# Target minimum direct gap of HfO2 (Pnma): scan over strain along [010] under uniaxial stress

Calculations with HSEsol in the unnamed code were run for HfO2 (Pnma) to find the strain along [010] under uniaxial stress giving a minimum direct gap of 4.503 eV, within 0.020 eV. All structures used here had first been relaxed with r2SCAN. Runs could be carried out only at -3, -2, -1 and 0 %.

At -1 %, the first calculation gave 4.764 eV. Because the value was too high and one run could not tell the direction, the next run was placed at -2 %. It gave 4.637 eV.

The last two runs, joined by a straight line, pointed to about -3.1 %. The next run was therefore made at -3 %, the nearest available setting, and gave 4.507 eV. This met the requirement, and no further runs were made.

All runs made so far are collected in the following table in the order they were carried out.

| strain (%) | minimum direct gap (eV) |
|---|---|
| -1 | 4.764 |
| -2 | 4.637 |
| -3 | 4.507 |